Among 14 films with (0001) faces that contain oxygen, one with a surface energy of 2.0 J/m² within 0.1 J/m² is sought. Candidates are calculated one after another using r2SCAN in VASP.

From earlier calculations, the candidates have the following values of mean nearest-neighbour distance.

```
candidate     crystal structure    film  mean nearest-neighbour distance (Å)
La2O3(0001)               P-3m1   5.9 Å                                 2.42
ZnSnO3(0001)                R-3   9.4 Å                                 1.98
GeO2(0001)               P3_221   5.7 Å                                 1.69
MgSiO3(0001)                R-3   4.6 Å                                 1.80
LuOF(0001)                 R-3m  12.4 Å                                 2.26
Y2O3(0001)                P-3m1  11.6 Å                                 2.27
LuInO3(0001)                R-3   9.8 Å                                 2.12
LaOF(0001)                 R-3m   6.7 Å                                 2.42
SnO2(0001)               P3_221   6.3 Å                                 1.97
Ga2O3(0001)                R-3c   9.0 Å                                 1.88
ScInO3(0001)                R-3   9.6 Å                                 2.06
Sc2O3(0001)               P-3m1   5.6 Å                                 2.12
In2O3(0001)                R-3c   7.4 Å                                 2.07
SiO2(0001)               P3_221   7.3 Å                                 1.58
```

For films with (0001) faces that contain oxygen, previous results show a lower surface energy in most cases where the mean nearest-neighbour distance is larger. This relation directs the search.

SnO2(0001) is taken first and gives 1.0 J/m².

The value lies below the target. The search therefore moves to SiO2(0001), with a smaller mean nearest-neighbour distance of 1.58 Å, and obtains 2.6 J/m².

A straight line through the last two results places the target at a mean nearest-neighbour distance of about 1.73 Å. Of the remaining candidates, GeO2(0001) comes closest (1.69 Å) and gives 1.9 J/m².

The result matches the target of 2.0 J/m² within the tolerance, so this is the crystal that was looked for.